This entry records a search over strain along [010] under uniaxial stress for AlGaO3 (C2/m). The target is a density of 4.58 g/cm³, within 0.01 g/cm³, and each run is a PBE calculation in VASP. The available runs cover -3, -1.5, 0, +1.5 and +3 % and nothing in between.

The first run, at -3 %, gives 4.68 g/cm³. At this point the value was too high, and it is known that stretching a crystal usually lowers its density. Following that, I tried -1.5 %, which gave 4.64 g/cm³. I go further in the same direction, to +1.5 %, and obtain 4.58 g/cm³. This lies close enough to the target of 4.58 g/cm³, and I stopped after three runs.